# Data for crystals that contain cobalt: locating a given mean nearest-neighbour distance

Which of 16 crystals that contain cobalt has a mean nearest-neighbour distance of 2.41 Å, within 0.02 Å? To answer this, the mean nearest-neighbour distance is calculated for one candidate at a time with r2SCAN in VASP.

The search is guided by the mean atomic mass, known for all candidates and given below.

```
candidate,structure,mean atomic mass (u)
TiNbCo4,R-3m,63
Al3Co2Ag,P2/m,51
HfCo2,cubic Laves,99
CoCuO2,R-3m,39
Lu2CoRu5B4,Cmmm,80
CoSi,zinc blende,44
HfCo6Si2Ge4,P-6m2,68
Co2Si3Ge,Pn-3m,46
Ti2CoPtSi4,Pm,58
CoCu2S4,Imma,45
CoNiIrRuSi8,P2/m,53
Nb2MnCo3,P6_3/mmc,70
CoSnF6,Fm-3m,36
TiAl3Co3Mo,R-3m,50
CoNiPt6Si8,Cm,95
Zr3TiCo4Sb4,P-43m,87
```

In earlier results for crystals that contain cobalt, a larger mean nearest-neighbour distance was mostly found where the mean atomic mass was higher. This relation, limited to crystals that contain cobalt, is used to select candidates.

First, HfCo2 is calculated, giving a mean nearest-neighbour distance of 2.54 Å. This is too high, so the next candidate has a lower mean atomic mass: Zr3TiCo4Sb4, with 87 u. It gives 2.59 Å. The result for Zr3TiCo4Sb4 moved away from the target, against the rule of thumb, so mean atomic mass is not all that counts. The search continues. Since the result exceeds the target, Nb2MnCo3 is chosen next for its lower mean atomic mass of 70 u. Its value is 2.49 Å. A straight line through the last two results puts the target at a mean atomic mass of about 56 u. Of the candidates left, Ti2CoPtSi4 comes closest (58 u), and it gives 2.42 Å. This crystal matches the target within the tolerance and is the one sought.